**Search for a target volume per atom among crystals that contain potassium**

We sought the crystal among 11 crystals that contain potassium whose volume per atom is 15.12 Å³, within 0.30 Å³. The volume per atom was calculated for one candidate at a time with PBE+U in VASP 6.6.1.

The mean atomic mass of each candidate is already known and is listed below.

<table>
<tr><th>candidate</th><th>structure</th><th>mean atomic mass (u)</th></tr>
<tr><td>K3CoNi2F9</td><td>P4/mmm</td><td>30.97</td></tr>
<tr><td>K2NiSi2O6</td><td>Fdd2</td><td>26.28</td></tr>
<tr><td>KEuFe4As4</td><td>P4/mmm</td><td>71.41</td></tr>
<tr><td>CsK2MnF6</td><td>I4/mmm</td><td>38.00</td></tr>
<tr><td>Cs2K2Mn3O6</td><td>C2/m</td><td>46.52</td></tr>
<tr><td>KBaCoO3</td><td>Cmce</td><td>47.23</td></tr>
<tr><td>RbK3Ni2O4</td><td>Cccm</td><td>38.41</td></tr>
<tr><td>K2VB2O6</td><td>R-3m</td><td>22.43</td></tr>
<tr><td>KCoGeO4</td><td>Pna2_1</td><td>33.52</td></tr>
<tr><td>K5Fe3O6</td><td>I-42d</td><td>32.79</td></tr>
<tr><td>KHf2MnF11</td><td>P-1</td><td>44.00</td></tr>
</table>

In earlier results for crystals that contain potassium, crystals whose mean atomic mass is higher mostly have a larger volume per atom. We rely on this trend when selecting candidates.

We started with KCoGeO4, which gave 16.44 Å³. The value was too high. The next candidate, K2NiSi2O6, has a lower mean atomic mass of 26.28 u, and it gave 15.21 Å³. It is therefore the crystal that was looked for. The search required two runs.